Which of 14 crystals of space group P4mm has a maximum zone-centre phonon frequency without LO shift of 593.0 cm⁻¹, within 20.0 cm⁻¹? We calculate the maximum zone-centre phonon frequency without LO shift for one candidate at a time, with PBEsol in the unnamed plane-wave code. Earlier work gives us the mean nearest-neighbour distance for all candidates. The table collects them.

| candidate | mean nearest-neighbour distance (Å) |
|---|---|
| TiAlRhIr | 2.623 |
| SrHf2PbO6 | 2.149 |
| AlCu2Ag | 2.537 |
| RbTi2PC | 2.340 |
| TiAlCu2 | 2.528 |
| PtRhIr2 | 2.681 |
| ZrTi2NbN4 | 2.103 |
| TaW2Mo | 2.739 |
| Al3NiAgIr | 2.560 |
| Al3AgPtRh | 2.620 |
| TiTaMo2 | 2.716 |
| TiCo3Rh3Mo | 2.537 |
| HfV3CN3 | 2.023 |
| Al3NiPtRu | 2.541 |

The choice follows a trend from earlier results for crystals of space group P4mm: a larger mean nearest-neighbour distance mostly comes with a lower maximum zone-centre phonon frequency without LO shift.

First we calculate Al3AgPtRh. We get 351.9 cm⁻¹. The result lies below the target. The next candidate needs a smaller mean nearest-neighbour distance. We take RbTi2PC (2.340 Å) and get 588.4 cm⁻¹. So this crystal is the one we want. The search ends.